Screening crystals that contain selenium for a particular minimum direct gap

One at a time, 13 crystals that contain selenium are examined with r2SCAN+rVV10 in the unnamed code to find a crystal whose minimum direct gap comes to 2.692 eV, within 0.040 eV. Previous calculations have established the mean nearest-neighbour distance of all the candidates, which are summarised in the table below.

| candidate | mean nearest-neighbour distance (Å) |
|---|---|
| SiSe2 (CdI2 type) | 2.46 |
| WMoSe4 (Pmma) | 2.53 |
| Se2C (Pa-3) | 1.69 |
| Zn5CdSe6 (P3m1) | 2.46 |
| Cd2SeS (P4/nmm) | 2.70 |
| Ge2Sn2Se3S (Pm) | 2.58 |
| Ge4TeSeS2 (Pm) | 2.47 |
| PbSe (Cmcm) | 2.81 |
| Pb3Se2S (Immm) | 3.01 |
| Ga4TeSe2S (P3m1) | 2.45 |
| ZnPbSe2 (P-6m2) | 2.58 |
| Mo3Te5Se (R3) | 2.58 |
| MoSe2 (R3m) | 2.53 |

Earlier results for crystals that contain selenium show that those with a larger mean nearest-neighbour distance mostly have a smaller minimum direct gap, and this guides the choice among the candidates.

The first candidate is Zn5CdSe6, whose minimum direct gap comes out as 1.456 eV. With the value below the target, Se2C is chosen for its smaller mean nearest-neighbour distance of 1.69 Å. Its result is 2.700 eV. That matches the target of 2.692 eV, so this crystal is the one being looked for.